Search over share of I replaced by Cl for a given formation energy in K2ReI6 (Fm-3m)

At which share of I replaced by Cl does the formation energy of K2ReI6 (Fm-3m) reach -1.02 eV/atom, within 0.03 eV/atom? This is answered with PBE calculations in Quantum ESPRESSO 7.5. Calculations can be carried out only at the following settings: 0, 33.3, 50, 83.3 and 100 %.

At 33.3 %, the first run gives -0.94 eV/atom. The result lies above the target, but one run cannot tell which way to move. At 0 %, the second run gives -0.76 eV/atom.

Next, a linear estimate through the last two runs gives about 48 %, so the run is made at 50 %, the nearest available. It gives -1.02 eV/atom. Here the result falls within the tolerance, which concludes the search.